## Screening crystals with the half-Heusler structure by minimum direct gap

Our search covers 15 crystals with the half-Heusler structure. The target is a minimum direct gap of 0.444 eV with a tolerance of 0.070 eV. Each step is one calculation with r2SCAN in GPAW. We start from values found in earlier calculations. The following table gives the mean nearest-neighbour distance for each candidate.

| candidate | mean nearest-neighbour distance (Å) |
|---|---|
| CaHF | 2.3476 |
| LiCdP | 2.6391 |
| SrCuSb | 2.9330 |
| ScAuGe | 2.7017 |
| ScAuSi | 2.6705 |
| LuNiBi | 2.7506 |
| HfCoBi | 2.6641 |
| ZrCoBi | 2.6774 |
| LiCdAs | 2.7191 |
| TiNiGe | 2.4331 |
| ZrCoSb | 2.6255 |
| MgScGa | 2.7970 |
| ZrPtGe | 2.6701 |
| CaMgGe | 2.9309 |
| YPdBi | 2.8958 |

Among crystals with the half-Heusler structure, a larger mean nearest-neighbour distance has mostly gone with a smaller minimum direct gap in earlier results. This helps us decide which candidate to try.

1. The search opens with HfCoBi, whose minimum direct gap turns out to be 1.730 eV.
2. We are above the target, so the next crystal should have a larger mean nearest-neighbour distance. YPdBi fits, with 2.8958 Å, and gives 0.242 eV.
3. That is too low, so next we pick a crystal with a smaller mean nearest-neighbour distance: MgScGa, at 2.7970 Å. It gives 0.383 eV.

This is within the tolerance of the target, so this crystal is the one we were looking for.